The task is to find, among 9 crystals that contain sulfur, a crystal whose density is 4.28 g/cm³ within 0.10 g/cm³. Each candidate is calculated in turn with PBEsol+D3, using VASP 6.6.1.

Each candidate's mean atomic mass is available in advance, and the values are set out below.

```
candidate          mean atomic mass (u)
ZnS (zinc blende)                  48.7
HfS2 (CdI2 type)                   80.9
TaS2 (CdI2 type)                   81.7
CdS (wurtzite)                     72.2
ZnS (P6_3mc)                       48.7
TaS2 (P6_3/mmc)                    81.7
TlS (rock salt)                   118.2
BaS (rock salt)                    84.7
TlCu2S2 (I4/mmm)                   79.1
```

Previous results for crystals that contain sulfur suggest that a higher mean atomic mass generally accompanies a higher density. The choice of candidate is guided by this.

The search opens with TaS2 (CdI2 type), which gives 7.58 g/cm³.

The result is above the target. The next candidate should have a lower mean atomic mass, and ZnS (zinc blende), at 48.7 u, gives 4.32 g/cm³.

This is the crystal we were looking for, so the search ends here.